The task is to find the pressure at which H4CN2O (P-42_1m) has a density of 1.725 g/cm³. A result within 0.010 g/cm³ counts. We use r2SCAN+rVV10 in VASP. Keep in mind that we cannot pick any setting we like. Runs exist for 0, 2, 4 and 6 GPa and nothing else.

First try: 4 GPa. This gives 1.655 g/cm³.
We are too low at the moment. Recall that pressure raises the density. This points us to 6 GPa, which gives 1.722 g/cm³.
That is within the tolerance, so the search ends.